Selecting a crystal from the films that contain selenium by its surface energy

The aim was to identify, among 12 films that contain selenium, a crystal whose surface energy is 0.657 J/m² to within 0.020 J/m², with each candidate calculated in turn by PBE in the unnamed plane-wave code.

The following table collects the mean nearest-neighbour distances of the candidates, which are known from earlier calculations.

```
candidate,crystal structure,film,mean nearest-neighbour distance (Å)
Cd4SeS3(11-20),P3m1,4.2 Å,2.494
SnSeS(110),Imma,8.1 Å,2.586
Sn4PbTe4Se(100),I4mm,4.5 Å,2.946
Cd5Se2S3(010),Cm,4.3 Å,2.506
NaLaSeO(11-20),R3m,12.0 Å,2.460
Ti2SeS(100),Imm2,6.7 Å,2.467
LiInSe2(010),Pna2_1,17.1 Å,2.561
Cu3SbSe4(100),I-42m,5.7 Å,2.377
Sn2SeS(11-20),R-3m,4.2 Å,2.683
ZnHg2SeS2(11-20),P3m1,8.3 Å,2.447
Mg2Cd2TeSe3(11-20),P3m1,8.8 Å,2.606
Sc2SeC(11-20),R3m,7.6 Å,2.206
```

For films that contain selenium, earlier results indicate that the surface energy is mostly lower where the mean nearest-neighbour distance is larger. We use this to guide the choice. Calculated first, ZnHg2SeS2(11-20) has a surface energy of 0.117 J/m². Since the result falls short of the target, we moved to a smaller mean nearest-neighbour distance and calculated Sc2SeC(11-20) (2.206 Å), obtaining 0.664 J/m². As this value agrees with 0.657 J/m² within the tolerance, this is the crystal sought, and the search ends here.